We seek the pressure at which Mg2SiO4 (spinel) has a density of 3.477 g/cm³, within 0.009 g/cm³. The calculations use rigid-ion Morse in LAMMPS 22 Jul 2025. We can run the calculation at 0, 2.5, 5 and 7.5 GPa, and at no other setting.

A run at 7.5 GPa comes first. It returns 3.580 g/cm³.

The value so far is too high. We know that pressure raises the density. The next setting is therefore 5 GPa. It gives 3.538 g/cm³.

A straight line through the last two runs reaches the target at about 1.4 GPa. The nearest available setting is 2.5 GPa. It gives 3.494 g/cm³.

The value moved toward the target but fell short of it. We go further, to 0 GPa. The result is 3.448 g/cm³.

No available setting meets the target of 3.477 g/cm³. It falls between the results for 0 GPa and 2.5 GPa. These two settings are neighbours. Neither is close enough. The nearer one is 2.5 GPa at 3.494 g/cm³. Linear interpolation puts the target near 1.6 GPa.